## Searching films that contain selenium for a given minimum direct gap

Which of these 9 films that contain selenium has a minimum direct gap of 1.06 eV? We accept anything within 0.06 eV and check candidates one by one with PBEsol calculations in the unnamed plane-wave code. We start from what earlier calculations tell us about the mean nearest-neighbour distance of each candidate:

```
candidate	crystal structure	film	mean nearest-neighbour distance (Å)
Sc2Ge2Te4Se(010)	Cm	8.6 Å	2.7039
CdHg2Se2S(100)	Cmc2_1	6.4 Å	2.5580
Bi2Se3(010)	Pnma	6.2 Å	2.6797
Zn2SeS(11-20)	P3m1	9.7 Å	2.3233
Pb2SeS(110)	P2/m	11.0 Å	2.7871
ZnSnTeSe(11-20)	R3m	10.2 Å	2.5493
GaInAg2Se4(100)	I-4	12.0 Å	2.4529
Cd4Se3S(010)	Cm	6.4 Å	2.5387
Zn4TeSe2S(100)	I-42m	5.7 Å	2.4457
```

Among films that contain selenium, earlier results show that a larger mean nearest-neighbour distance mostly comes with a smaller minimum direct gap. This guides which candidate we try next.

First up is Bi2Se3(010), with a minimum direct gap of 1.19 eV.

Too high. Sc2Ge2Te4Se(010), whose mean nearest-neighbour distance is 2.7039 Å, is larger in mean nearest-neighbour distance and gives 1.06 eV.

That settles it: this is the crystal we were looking for, found after two runs.